At which biaxial strain in the (0001) plane does the density of Zn5CdO6 (P3m1) reach 5.72 g/cm³, within 0.01 g/cm³? Calculations with MACE-MPA-0 in MACE answer the question. Calculations are available only at -1, -0.5, 0, +0.5 and +1 %.

The first run, at 0 %, gives 5.66 g/cm³.

The value found up to this point is too low. Stretching a crystal usually lowers its density, so the search moves to -0.5 %, where the result is 5.69 g/cm³.

By a linear estimate from the last two runs, the target lies at about -1.00 %. The closest setting that can be used is -1 %, and it gives 5.72 g/cm³.

The target is reached within the tolerance, and the search finishes here.

The following table gives every run mentioned above, listed in the order they were made.

```
strain (%)  density (g/cm³)
0                      5.66
-0.5                   5.69
-1                     5.72
```